Among 11 crystals that contain barium, one is sought whose band gap is 2.055 eV, within 0.080 eV. Each candidate is calculated in turn, using PBEsol in CP2K.

The following table collects known values. It lists the mean nearest-neighbour distance of each candidate, as found in earlier calculations.

```
candidate   structure  mean nearest-neighbour distance (Å)
Ba3Nb2O8         R-3m                               2.0326
Ba2ZrTiS6       Fm-3m                               2.6082
BaSe2          I4/mmm                               2.7453
BaTiO3           Amm2                               2.0749
BaPbO3           Imma                               2.3119
BaHfAg2Sb4       P4mm                               3.0003
BaSr2Ti3O9      P-3m1                               2.1266
BaCaTi2O6        P4mm                               2.0650
BaSrCu2Ge6       Amm2                               2.6689
BaZrGe2        Pmn2_1                               2.8130
Ba3GaO          Pm-3m                               2.9398
```

Earlier results for crystals that contain barium show that those with a larger mean nearest-neighbour distance mostly have a smaller band gap. This guides the choice.

The search starts with Ba3Nb2O8. It gives 4.413 eV. This lies above the target. A crystal with a larger mean nearest-neighbour distance is tried next: BaSrCu2Ge6, at 2.6689 Å. The result is 0.000 eV. By a linear estimate, the target needs a mean nearest-neighbour distance of about 2.3726 Å. Among the remaining crystals, BaPbO3 is closest (2.3119 Å). It gives 0.327 eV. The result is too low. The next candidate is BaTiO3, with a smaller mean nearest-neighbour distance of 2.0749 Å. It gives 2.094 eV. This crystal fits. Four runs were made in all.